Among 12 crystals that contain copper, a crystal with a maximum zone-centre phonon frequency without LO shift of 613.46 cm⁻¹ is sought, with a tolerance of 10.00 cm⁻¹. Each candidate is calculated in turn, using MACE-MPA-0+D3(BJ) in MACE 0.3.16.

The bulk modulus of each candidate is known from earlier calculations. The following table lists these values.

```
candidate           bulk modulus (GPa)
YAl2Cu3O6 (C2/m)                149.67
AlInCu2O4 (P-3m1)               137.36
TlCu7O4 (P2/m)                   72.34
In2CuAuO4 (C2/m)                108.44
GaInCu2O4 (P-3m1)               132.38
ScGaCu2O4 (P-3m1)               130.78
Cu2Bi2SeSO2 (P4mm)               91.89
Al2CuAgSe4 (I-4)                 64.63
Cu2ICl (P4mm)                    29.76
CuSiBiS (R3m)                    64.24
NbCu3Te2S2 (Cmm2)                42.47
CuInS2 (R-3m)                    65.00
```

Earlier results for crystals that contain copper show that those with a higher bulk modulus mostly have a higher maximum zone-centre phonon frequency without LO shift. This guides the choice of candidates. The first candidate is YAl2Cu3O6. Its maximum zone-centre phonon frequency without LO shift comes out as 732.76 cm⁻¹. Since the result is too high, ScGaCu2O4 is chosen next for its lower bulk modulus of 130.78 GPa. It yields 701.35 cm⁻¹. A straight line through the last two results puts the target at a bulk modulus of about 77.92 GPa. Of the crystals left, TlCu7O4 comes nearest (72.34 GPa) and gives 610.37 cm⁻¹. This value is within the tolerance. The search thus ends after three runs with this crystal.